# A target ionisation energy among films that contain aluminium

The search covers 12 films that contain aluminium. The target is an ionisation energy of 5.678 eV with a tolerance of 0.040 eV, and each candidate is calculated singly with MS2 in GPAW. The geometries used here come from an earlier relaxation with PBE. The starting point is the band gap of each candidate, taken from earlier calculations. The table lists them.

| candidate | crystal structure | film | band gap (eV) |
|---|---|---|---|
| AlAs(11-20) | wurtzite | 12.1 Å | 1.9 |
| AlGa2P3(010) | Imm2 | 11.7 Å | 1.4 |
| AlB2P3(11-20) | P3m1 | 8.5 Å | 0.8 |
| AlCuTe2(110) | I-42d | 10.8 Å | 1.1 |
| NaAlGe(100) | P4/nmm | 4.2 Å | 0.4 |
| Al2O3(11-20) | R-3 | 9.7 Å | 4.0 |
| Al2GaAs2P(010) | Cm | 10.0 Å | 1.2 |
| AlGaPN(11-20) | R3m | 7.1 Å | 1.3 |
| Al4GaAs2P3(100) | Imm2 | 7.9 Å | 1.7 |
| Al2AsP(11-20) | R3m | 17.9 Å | 1.3 |
| AlInAs2(11-20) | R3m | 8.4 Å | 1.4 |
| AlP(110) | zinc blende | 11.7 Å | 1.7 |

Earlier work on films that contain aluminium links the band gap to the ionisation energy. Where the band gap is larger, the ionisation energy is mostly higher as well. This guides the selection.

Al2GaAs2P(010) is calculated first. The result is 5.598 eV.

Since the result is too low, a candidate with a larger band gap is chosen. AlGaPN(11-20) has a band gap of 1.3 eV and gives 5.650 eV.

This crystal is therefore the one sought, and the search ends.